**Locating the share of Sn replaced by Ge at which Si5Sn3 (Cm) reaches a set lattice parameter a**

At which share of Sn replaced by Ge does the lattice parameter a of Si5Sn3 (Cm) reach 3.9534 Å, within 0.0100 Å? We answer this with PBEsol calculations in GPAW. The available runs cover 0, 33.3, 66.7, 83.3 and 100 % and no other settings.

A first run at 100 % yields 3.9098 Å. Run one was made at the edge of the available settings. Its value was too low, which leaves settings on one side only. Setting 83.3 % comes next and gives 3.9483 Å. This is within the tolerance, so the search stops here.